# Matching a wanted minimum direct gap within crystals that contain oxygen

Which of 9 crystals that contain oxygen has a minimum direct gap of 2.724 eV, within 0.080 eV? The minimum direct gap is calculated for one candidate at a time with PBE in VASP.

Known from earlier work, the formation energy of each candidate is shown below.

| candidate | structure | formation energy (eV/atom) |
|---|---|---|
| Na2SiO3 | Cmc2_1 | -2.3624 |
| TaAgO3 | cubic perovskite | -1.9862 |
| Y2TaNbO8 | P2 | -3.2464 |
| YScO3 | R3c | -3.5487 |
| HfSiGeSnO8 | Cm | -2.2666 |
| HfPbO3 | cubic perovskite | -2.5574 |
| Mg2GeSn2O8 | C2/m | -1.8950 |
| Li2VSbO6 | P4/m | -1.8165 |
| ScTaO4 | I4_1md | -3.1800 |

Within crystals that contain oxygen, earlier results link a higher formation energy to a smaller minimum direct gap in most cases. This points the search to the next candidate. The calculation for Mg2GeSn2O8, the first candidate, gives 2.206 eV. The result is below the target. We turn to HfSiGeSnO8, whose formation energy is lower at -2.2666 eV/atom, and obtain 2.755 eV. The search stops here, since this crystal meets the requirement. It took two runs.